Search over share of Te replaced by Se for a target lattice parameter a of BiSb3Te5S (Cm)

The share of Te replaced by Se giving a lattice parameter a of 14.4370 Å ± 0.0090 Å for BiSb3Te5S (Cm) is sought. Runs are made with PBE+D3(BJ) in the unnamed plane-wave code. The available settings are limited to 0, 40, 60, 80 and 100 %.

Run 1, at 40 %: 14.6377 Å. Above target. To learn the direction, 0 % is tried next: 15.0360 Å.

The linear estimate is about 60 %. Nearest setting: 60 %. Result: 14.5244 Å. Further in the same direction, at 100 %, a value of 14.4335 Å is found. This falls within the tolerance, so no further settings were tried.